We seek, among 11 crystals of space group P1, a crystal whose formation energy is −0.891 eV/atom to within 0.090 eV/atom. Each candidate is calculated in turn using PBEsol in VASP 6.6.1. Known values of the mean atomic mass for the candidates are as follows.

| candidate | mean atomic mass (u) |
|---|---|
| La3Y3TaNbO14 | 53.70 |
| Cd4Si2GeSnN8 | 50.58 |
| ZrSi3Ge2O12 | 28.48 |
| Mg2AsP7 | 34.04 |
| ScAl4Ga2InO12 | 29.96 |
| Pd4TeSeS6 | 68.72 |
| Cd2GeSnAs4 | 89.48 |
| Mg4Si3GeN8 | 22.89 |
| Li2AlGaTeSe3 | 59.39 |
| MgZn3Si2Ge2O12 | 30.69 |
| AlGaIn2S6 | 51.87 |

The choice is guided by a trend seen in earlier results for crystals of space group P1: a higher mean atomic mass mostly comes with a higher formation energy. The first candidate is Mg4Si3GeN8. Its formation energy comes out as −1.167 eV/atom. The result is below target, so a higher mean atomic mass is called for. ZrSi3Ge2O12 has 28.48 u and comes out at −2.536 eV/atom. ZrSi3Ge2O12 does not follow the expected trend, and its result lies further from the target. Factors other than the mean atomic mass play a part. We continue. Since the value is below the target, we move to a higher mean atomic mass and take Li2AlGaTeSe3, whose mean atomic mass is 59.39 u. The result is −0.876 eV/atom. Since this agrees with the target −0.891 eV/atom, the crystal sought has been found.